The aim is to find the share of In replaced by Ga at which the mean nearest-neighbour distance of In2AsP (P-4m2) reaches 2.57 Å, within 0.01 Å. Calculations with PBEsol in GPAW are used to answer this. Only the settings 0, 25, 50, 75 and 100 % were available for the runs.

The search begins at 100 %, with a result of 2.41 Å.
The opening run sat at one end of the available settings, and the value it produced was too low. The remaining candidates all lie on one side, so 75 % comes next. Its result is 2.43 Å.
Since the change was in the right direction but too small, the next calculation goes further, to 50 %, and gives 2.45 Å.
The direction was correct, but the step fell short. Continuing to 25 % gives 2.47 Å.
The last step brought the value closer but not far enough, so 0 % is tried next, with a result of 2.57 Å.
This is within the tolerance of the target, so the search ends here.